For Ge3Sn3N8 (Imm2), we vary the share of Ge replaced by Si and calculate the mean nearest-neighbour distance with PBEsol in the unnamed code until it meets 1.9327 Å, within 0.0090 Å. We can run calculations only at 0, 33.3, 66.7 and 100 %.

We start at 100 % and obtain 1.9015 Å. Because the first run already sits at an extreme setting and its value is too low, the search can only move in one direction. The next run takes 66.7 % and yields 1.9151 Å.

The last two runs, joined by a straight line, point to roughly 24 %. At 33.3 %, the nearest available setting, the result is 1.9625 Å. Both neighbouring settings, 33.3 % and 66.7 %, miss the tolerance, although their results lie on either side of the target of 1.9327 Å. Of the two, 66.7 % is closer, with 1.9151 Å. A linear estimate puts the target at about 54 %.

The runs described above appear below in the order in which they were carried out.

```
share replaced (%)  mean nearest-neighbour distance (Å)
100                                              1.9015
66.7                                             1.9151
33.3                                             1.9625
```